### Searching crystals that contain calcium for a chosen minimum direct gap

We have 14 crystals that contain calcium. We want one whose minimum direct gap is 1.1 eV, give or take 0.1 eV. Candidates are calculated one by one with r2SCAN in VASP 6.6.1. From earlier calculations we have the formation energy of all candidates. The table lists them.

| candidate | structure | formation energy (eV/atom) |
|---|---|---|
| CaCl2 | Pnnm | −2.72 |
| CaHfN2 | I4_1/amd | −1.76 |
| CaSnO3 | cubic perovskite | −2.39 |
| CaHfAl2O6 | P4/mmm | −3.26 |
| Ca2NF | P-3m1 | −2.17 |
| Ca3ZrSn2O9 | Cmmm | −2.74 |
| Ca3BiCl3 | Pm-3m | −2.06 |
| Ca3P2 | P-3m1 | −1.31 |
| Ca3Te2Se | P-6m2 | −1.95 |
| CaCu2GeSe4 | I-42m | −0.73 |
| CaMoSnO6 | P312 | −2.33 |
| CaAg2S2 | P-3m1 | −1.04 |
| Ca3HfTi2O9 | P-3m1 | −3.48 |
| Ba4CaSn5O15 | P4/mmm | −2.47 |

We use a rule from earlier results for crystals that contain calcium. A higher formation energy usually comes with a smaller minimum direct gap. This guides the choice.

We begin with CaSnO3. It gives 3.6 eV. This is above the target. Next comes CaAg2S2, whose formation energy is higher: −1.04 eV/atom. It gives 1.3 eV. Drawing a straight line through the last two results suggests a formation energy of about −0.92 eV/atom. Next is CaCu2GeSe4, which comes nearest with −0.73 eV/atom. It returns 1.0 eV. That is the crystal we wanted. It took three runs.